The question was which thickness of a film with (100) faces brings the minimum direct gap of LaAgSO (P4/nmm) to 1.376 eV, give or take 0.020 eV. I answered it with PBE runs in VASP. We can only run it at 4.1, 8.2, 12.3 and 16.4 Å.

The first run, at 12.3 Å, gave 1.138 eV.

The value was too low. With one point I didn't know the direction, so I tried 8.2 Å. That gave 1.374 eV.

This lies within the tolerance of the target. The search took two runs.